The share of As replaced by P is sought at which BAs (wurtzite) has a lattice parameter a of 3.292 Å within 0.005 Å. Each run is a GFN1-xTB calculation in tblite. The choice of setting is restricted to 0, 25, 50, 75 and 100 %.

The first run, at 100 %, gives 3.221 Å. With the first run at an extreme setting giving too low a value, the search can continue on one side only. It continues with 75 %, which gives 3.245 Å. A linear estimate from the last two runs puts the target near 26 %. The closest setting available is 25 %, which gives 3.291 Å. This meets the target within the tolerance, and no further runs are needed.